### Search over share of S replaced by Se for a prescribed lattice parameter a in Cu3AsS4 (P-43m)

Target: a lattice parameter a of 5.403 Å (tolerance 0.010 Å) for Cu3AsS4 (P-43m), adjusted through the share of S replaced by Se. Method: r2SCAN, the unnamed code. The computed settings are restricted to 0, 25, 50, 75 and 100 %.

Starting at 75 %, the calculation gives 5.482 Å. This is above the target. A single run does not show which direction to take, so a second run was made at 25 %, giving 5.334 Å. From a straight line through the previous two runs, the target is expected at about 48 %. The next run was therefore made at 50 % and gives 5.408 Å. This is within the tolerance, and the search ends after three runs.